**Which of the crystals that contain nitrogen has the wanted band gap**

Problem: which of the 11 crystals that contain nitrogen has a band gap of 2.2 eV, to within 0.1 eV? The band gap is calculated with r2SCAN in GPAW 26.7.0, one candidate at a time. The crystal structures had previously been relaxed with PBEsol. Known values of mean atomic mass for the candidates:

```
candidate   structure  mean atomic mass (u)
Al2GaInN4        P2/m                    37
Cu2NCl             C2                    44
Sc3AlIn2N6         Cm                    40
Ga3SbN4         P-43m                    48
GaAlN2         Pmn2_1                    31
Ge3N4           I-43d                    39
Al2InN3         I-4m2                    35
AlBN2              C2                    16
AlN         rock salt                    20
In4AsN3         P-43m                    72
TaCrN2           Pmm2                    65
```

Earlier results for crystals that contain nitrogen show that those with a higher mean atomic mass mostly have a smaller band gap. This guides the choice.

1. First, In4AsN3: 0.0 eV.
2. The value is too low. Moving to a lower mean atomic mass, Ga3SbN4 (48 u) gives 0.0 eV.
3. Too low. We therefore take GaAlN2, whose mean atomic mass is lower (31 u), and obtain 3.6 eV.
4. Too high, so Sc3AlIn2N6 is tried next, with its higher mean atomic mass of 40 u. Result: 2.2 eV.

This is the crystal we were looking for, so the search ends here.